Using r2SCAN in VASP 6.6.1, the biaxial strain in the (001) plane is varied until the band gap of TaNbO5 (Pm) lies within 0.020 eV of 2.164 eV. Only the settings 0, +0.8, +1.6 and +2.4 % were available for the runs.

At +1.6 %, the first run yields 1.916 eV. The result lies below the target. To find out which way to move, the next run is made at +2.4 %, which gives 1.855 eV. Reversing direction, the next run is made at 0 % and gives 2.164 eV. Here the target of 2.164 eV is met within the tolerance, after three runs in total.

The table that follows gives every run in the sequence in which it was carried out.

| strain (%) | band gap (eV) |
|---|---|
| 1.6 | 1.916 |
| 2.4 | 1.855 |
| 0 | 2.164 |